Screening crystals of space group C2/m that contain phosphorus for a chosen Young's modulus

Let's find a crystal among 10 crystals of space group C2/m that contain phosphorus whose Young's modulus is 267.09 GPa, within 10.00 GPa. We run the unnamed code with PBEsol on one candidate at a time.

Earlier calculations give us the mean nearest-neighbour distance of every candidate, as listed here:

\begin{tabular}{lr}
\hline
candidate & mean nearest-neighbour distance (Å) \\
\hline
SrCaCd4P4 & 2.6797 \\
MoP2 & 2.3803 \\
SrZrNi4P4 & 2.3460 \\
Na2Ag7P3 & 2.4291 \\
Ru3OsP8 & 2.2718 \\
Ac4AsPH4Br2 & 2.6883 \\
SrCaZn4P4 & 2.5189 \\
BaSrCd4P4 & 2.7225 \\
RuOs3P8 & 2.2739 \\
Na7Ag2P3 & 2.5704 \\
\hline
\end{tabular}

Earlier results for crystals of space group C2/m that contain phosphorus show that those with a larger mean nearest-neighbour distance mostly have a lower Young's modulus, and we use this to guide the choice.

Our first choice is Ac4AsPH4Br2, and we get 94.05 GPa. As the result falls short of the target, SrCaZn4P4, with a smaller mean nearest-neighbour distance of 2.5189 Å, is calculated next and gives 114.27 GPa. With the value below the target, SrZrNi4P4 is tried next for its smaller mean nearest-neighbour distance of 2.3460 Å. The result is 225.19 GPa. A straight line through the last two results puts the target at a mean nearest-neighbour distance of about 2.2807 Å. Of the crystals left, RuOs3P8 comes closest with 2.2739 Å, and it gives 387.24 GPa. After four runs, the picture is this. Based on our results and the rule behind the search, the wanted crystal should have a mean nearest-neighbour distance between 2.2739 Å and 2.3460 Å. When we check the untried candidates, not one of them has a mean nearest-neighbour distance in that interval. So we close the search without finding it. For reference, the closest value we saw was SrZrNi4P4's, 225.19 GPa.